I want to find the biaxial strain in the (111) plane at which MnPtSn (half-Heusler) has a density of 10.226 g/cm³, within 0.010 g/cm³. For this I use SevenNet-0 in SevenNet. I can only run the calculation at -2, -1, 0, +1 and +2 %, so I will restrict the search to these settings.

My first calculation is at 0 %. It gives 10.166 g/cm³. So far the result is too low, and I know that stretching a crystal usually lowers its density. That points me to -1 %. It gives 10.230 g/cm³. That is within the tolerance, so I stop here.